**Dependence of the density of Pb4SeS3 (Pmmm) on the share of S replaced by Te and search for a target value**

The aim is to identify the share of S replaced by Te for which the density of Pb4SeS3 (Pmmm) equals 7.68 g/cm³ to within 0.02 g/cm³. This is addressed by calculations with CP2K at the PBEsol level. The settings accessible to the calculations are restricted to 0, 33.3, 66.7 and 100 %.

At 100 %, a value of 7.98 g/cm³ is obtained. With the first run placed at the extreme setting and its value too high, all remaining candidates lay on one side. Of these, 66.7 % was calculated next and yielded 7.80 g/cm³. The last two runs define a straight line that meets the target near 45 %. The closest setting that can be used is 33.3 %, which gives 7.68 g/cm³. This is within the tolerance of the target, 7.68 g/cm³, and the search was ended after three runs.